A survey of gallium-doped crystals that contain germanium for a chosen maximum gap near the Fermi level

Calculations with VASP at the PBEsol level are applied to 12 gallium-doped crystals that contain germanium, one at a time, to find a crystal whose maximum gap near the Fermi level is 0.42 eV within 0.10 eV.

Earlier calculations provide the change in volume per atom for every candidate, as summarised below.

```json
[
  {"candidate": "Mg2TiGeO6", "crystal structure": "R3", "defect": "Ga-doped, cell of 40 atoms", "change in volume (%)": 0.0},
  {"candidate": "Ge2SiN4", "crystal structure": "I-42d", "defect": "Ga-doped, cell of 28 atoms", "change in volume (%)": 0.8},
  {"candidate": "Mg2SiGeO6", "crystal structure": "R3", "defect": "Ga-doped, cell of 40 atoms", "change in volume (%)": 1.9},
  {"candidate": "ZnCdSiGeO6", "crystal structure": "R3", "defect": "Ga-doped, cell of 40 atoms", "change in volume (%)": -0.3},
  {"candidate": "Zn2GeSnO6", "crystal structure": "R3", "defect": "Ga-doped, cell of 40 atoms", "change in volume (%)": 0.6},
  {"candidate": "KAlGeO4", "crystal structure": "P31c", "defect": "Ga-doped, cell of 42 atoms", "change in volume (%)": 0.8},
  {"candidate": "Si3Ge", "crystal structure": "C2/m", "defect": "Ga-doped, cell of 32 atoms", "change in volume (%)": 0.0},
  {"candidate": "Si7Ge", "crystal structure": "Pmm2", "defect": "Ga-doped, cell of 32 atoms", "change in volume (%)": 0.0},
  {"candidate": "SiGe", "crystal structure": "zinc blende", "defect": "Ga-doped, cell of 32 atoms", "change in volume (%)": 0.3},
  {"candidate": "SiGe3", "crystal structure": "R3m", "defect": "Ga-doped, cell of 28 atoms", "change in volume (%)": 0.1},
  {"candidate": "Na2GeO3", "crystal structure": "Cmc2_1", "defect": "Ga-doped, cell of 36 atoms", "change in volume (%)": 0.7},
  {"candidate": "ZrGeO4", "crystal structure": "I4_1/a", "defect": "Ga-doped, cell of 24 atoms", "change in volume (%)": 0.9}
]
```

Earlier results for gallium-doped crystals that contain germanium show that those with a larger change in volume per atom mostly have a larger maximum gap near the Fermi level, and this trend guided the choice of candidates.

The first calculation, for Ga-doped Si7Ge, returns 0.31 eV. Too low a result leads next to Ga-doped SiGe3, whose change in volume per atom of 0.1 % is larger, and the calculation gives 0.23 eV. With Ga-doped SiGe3 the search moves away from the target, which indicates that the change in volume per atom alone does not decide the outcome. Because the last value is too low, Ga-doped Zn2GeSnO6 is chosen next for its larger change in volume per atom of 0.6 %, yielding 1.48 eV. The linear estimate points to a change in volume per atom of about 0.2 %, and among the crystals still available Ga-doped SiGe, at 0.3 %, lies closest. It gives 0.40 eV. This crystal is therefore the one that was sought, and the search ended there.